Among 13 crystals of space group Pmmm, a crystal with a density of 10.584 g/cm³ (tolerance 0.300 g/cm³) is sought. Candidates are calculated one after the other with SevenNet-0 using SevenNet. The candidates are listed below together with their known mean atomic mass.

\begin{tabular}{lr}
\hline
candidate & mean atomic mass (u) \\
\hline
FeCoPt2 & 126 \\
ZrHfSiGeO8 & 42 \\
ZrHfSiSnO8 & 45 \\
Ge4TeSeS2 & 70 \\
YTiC4 & 31 \\
Fe2PdPt & 103 \\
Ni3Pd & 71 \\
Ti3GeO8 & 29 \\
Si2GeSnO8 & 31 \\
MnNi5CuPt & 76 \\
FeCoPtRh & 103 \\
Fe2CoNi & 57 \\
Hf3GeO8 & 61 \\
\hline
\end{tabular}

Earlier results for crystals of space group Pmmm show that a higher mean atomic mass mostly goes with a higher density. This is used to guide the choice of candidates. For Fe2CoNi, the first candidate, a density of 8.370 g/cm³ is calculated. Too low a value calls for a higher mean atomic mass, and MnNi5CuPt, with 76 u, is calculated next, yielding 10.658 g/cm³. This crystal is accordingly taken as the one that was looked for, and no further crystals are examined.